**Finding the right minimum direct gap among crystals that contain germanium**

Calculations with r2SCAN in VASP, made one candidate at a time, are used to find which of 14 crystals that contain germanium reaches a minimum direct gap of 5.0 eV, within 0.1 eV.

For each candidate, the mean nearest-neighbour distance has already been calculated. Those values are as follows.

| candidate | structure | mean nearest-neighbour distance (Å) |
|---|---|---|
| Ca3GeS | Imma | 2.7780 |
| Nb2Co2SiGe | P-4m2 | 2.4336 |
| ScAuGe | half-Heusler | 2.7014 |
| Ge2Sn2Te3Se | Cm | 2.8281 |
| Si4Ge3Sn | Pmm2 | 2.4253 |
| Zr2HfGeO8 | C222 | 1.9760 |
| GeSnO4 | P312 | 1.7825 |
| GeAs2Te2S2 | Cm | 2.4072 |
| Si2GeC | I-42d | 2.0493 |
| HfSiGe2O8 | Pm | 1.8656 |
| CdGeN2 | I-42d | 1.9675 |
| Si5GeN8 | Cc | 1.7343 |
| NbRhGe | half-Heusler | 2.5724 |
| TiGe3O8 | P2/m | 1.8961 |

Earlier results for crystals that contain germanium show that those with a larger mean nearest-neighbour distance mostly have a smaller minimum direct gap, which helps to guide the choice. The first candidate is TiGe3O8, with a minimum direct gap of 1.8 eV. Since the value is below the target, a crystal with a smaller mean nearest-neighbour distance comes next. Si5GeN8, whose mean nearest-neighbour distance is 1.7343 Å, yields 4.9 eV. This is the crystal being sought, so the search ends here.